This search concerns VRu (CsCl type): which biaxial strain in the (001) plane brings its in-plane stress to 3.678 GPa, within 0.400 GPa? Each run is a calculation with PBE in CP2K. Calculations are possible at -2, -1, +1 and +2 % and at no other settings.

A first run is made at −2 %. It gives −3.342 GPa. The value obtained is too low. Physically, more stretching needs more tensile stress. The search accordingly proceeds to −1 %, with a result of −2.235 GPa. The last step did not go far enough. Continuing to +1 % gives 2.517 GPa. Moving in the same direction, the next run is made at +2 %, since the last step fell short. The result is 4.705 GPa. Neither +1 % nor +2 % gives a result within the tolerance, although the target of 3.678 GPa lies between them and no setting exists between the two. Of these, +2 % is closer, with 4.705 GPa. By a straight line between the two results, the target would be reached at about +1.5 %.